This record addresses the following question: which of 11 crystals of space group P422 has an elastic constant C11 of 45 GPa, within 3 GPa? The elastic constant C11 is calculated for one candidate at a time with PET-OMat-S in UPET. For reference, the mean nearest-neighbour distances of the candidates, taken from earlier calculations, are as follows.

```
candidate   mean nearest-neighbour distance (Å)
TaWSe8                                    2.648
ZrMoTe8                                   2.880
TaWS8                                     2.289
In8Ni2AgAu                                2.835
ZrWTe8                                    2.877
HfWTe8                                    2.875
ZrWS8                                     2.237
WSnTe8                                    2.883
TaNbTe8                                   2.884
TaVSe8                                    2.593
ZrWSe8                                    2.581
```

Among crystals of space group P422, a larger mean nearest-neighbour distance has mostly gone with a lower elastic constant C11 in earlier results, and the search uses this as a guide.

For ZrWTe8, the first crystal calculated, the elastic constant C11 is 60 GPa. The value is above the target. Next comes a crystal with a larger mean nearest-neighbour distance: TaNbTe8, at 2.884 Å. Its result is 39 GPa. Too low, so the search moves to a smaller mean nearest-neighbour distance. ZrMoTe8, with 2.880 Å, gives 70 GPa. To bring the result down, a crystal with a larger mean nearest-neighbour distance is chosen, namely WSnTe8 at 2.883 Å, and it yields 46 GPa. This crystal is the one that was sought, and the search ends here.